The aim is to find the biaxial strain in the (001) plane at which the volume per atom of SiO2 (rutile) comes to 8.048 Å³, within 0.010 Å³, using PBEsol calculations in Quantum ESPRESSO. Calculations can be carried out only at the following settings: 0, +0.75, +1.5 and +2.25 %.

The search starts at +0.75 %, which gives 7.952 Å³. Physically, stretching a crystal usually gives it more volume. The value so far being too low, the next run uses +2.25 % and produces 8.133 Å³. Next, a linear estimate through the last two runs gives about +1.55 %, so the run is made at +1.5 %, the nearest available. It gives 8.042 Å³. The search is complete, since this value is within the tolerance.